Which of 13 crystals of two elements has a band gap of 0.354 eV, within 0.060 eV? We calculate the band gap for one candidate at a time, using PBE+D3 in VASP 6.6.1. The crystal structures were relaxed with PBE+D3(BJ) before these calculations. The mean atomic mass of each candidate is already known. It is listed below.

| candidate | mean atomic mass (u) |
|---|---|
| Bi2Te (P-3m1) | 181.85 |
| GaSe (P-6m2) | 74.35 |
| Bi2S (P-3m1) | 150.01 |
| CuSe (Pmmn) | 71.26 |
| Tl2O (R-3m) | 141.59 |
| GaSe (P6_3mc) | 74.35 |
| GeO2 (rutile) | 34.88 |
| Bi2Se (P-3m1) | 165.64 |
| GeO2 (P-3m1) | 34.88 |
| InSe (P6_3/mmc) | 96.90 |
| GeSe2 (CdI2 type) | 76.86 |
| InP (P4/nmm) | 72.90 |
| InTe (R3m) | 121.21 |

Earlier results for crystals of two elements show a trend. Those with a higher mean atomic mass mostly have a smaller band gap. I used this to choose the next candidate.

We start with Bi2Se. The result is 0.000 eV. The value is too low, so the next crystal needs a lower mean atomic mass. We try Bi2S (150.01 u) and get 0.000 eV. Since the result is too low, we look for a lower mean atomic mass. InTe has 121.21 u. Its result is 0.229 eV. Fitting a straight line to the last two results, we expect the target at a mean atomic mass of about 105.49 u. The best match left is InSe, with 96.90 u. This gives 0.320 eV. This result is within the tolerance, so the search is over. This is the crystal we wanted.